We want the biaxial strain in the (001) plane at which MoSb2 (Pnnm) has a mean nearest-neighbour distance of 2.6809 Å. A tolerance of 0.0030 Å is allowed. The runs use PBEsol in GPAW 26.7.0. Only -1.6, -0.8, 0, +0.8 and +1.6 % can be used as settings.

We start at 0 %. The result is 2.6920 Å.
The current result is too high. We know that stretching a crystal usually moves its atoms apart. So we move to −1.6 %. The result there is 2.6718 Å.
The linear estimate from the last two runs is about −0.88 %. We take −0.8 %, the closest available setting. The result is 2.6817 Å.
The target of 2.6809 Å is met at −0.8 %, with 2.6817 Å.